**Search over shear strain between [001] and [100] for a wanted minimum direct gap of GaAuGeSe4 (I-4)**

The question was at which shear strain between [001] and [100] the minimum direct gap of GaAuGeSe4 (I-4) reaches 1.23 eV, within 0.01 eV. It was answered by calculations with HSE06@PBE in GPAW. Before these calculations, the structures were relaxed with PBE. The answer has to be looked for among 0, +2.25, +4.5 and +6.75 %, since runs are possible at these settings only.

The first run, at +4.5 %, gave 1.19 eV. Too low a value was obtained, and one run does not show which way to go. A second run at +2.25 % gave 1.23 eV. The target of 1.23 eV is met within the tolerance, so no further runs were needed.